The question here is which of 12 crystals of space group P2/m has a degree of spin polarisation near the Fermi level of 66.7 %, within 2.0 %. We calculate the degree of spin polarisation near the Fermi level for one candidate at a time, using PBE in SIESTA. The candidates and their mean nearest-neighbour distance, as known from earlier calculations, are these:

```
candidate  mean nearest-neighbour distance (Å)
HfTiNbVN4                                 2.18
Cd2FeAgO4                                 2.16
Fe2NiPt                                   2.60
FeNiPdPt                                  2.66
NaCrWS4                                   2.47
Ni5Pt                                     2.50
FeNiPtIr                                  2.64
Hf2TiVN4                                  2.19
NaNbCrS4                                  2.49
CoCu2Ag                                   2.62
Hf2TiCrN4                                 2.18
FeCoNiPt                                  2.58
```

Earlier results suggest a useful rule for crystals of space group P2/m: those with a larger mean nearest-neighbour distance mostly have a higher degree of spin polarisation near the Fermi level. The search followed this rule. The search begins with HfTiNbVN4. Its degree of spin polarisation near the Fermi level is 10.2 %. To bring the value up, we take Fe2NiPt, which has a larger mean nearest-neighbour distance (2.60 Å). This gives 62.6 %. A straight-line estimate through the latest two results gives a mean nearest-neighbour distance of about 2.63 Å. Of the candidates not yet calculated, CoCu2Ag lies nearest, at 2.62 Å, and yields 66.5 %. This is within the tolerance of the target value, so this crystal is the one we wanted and no further candidates need to be checked.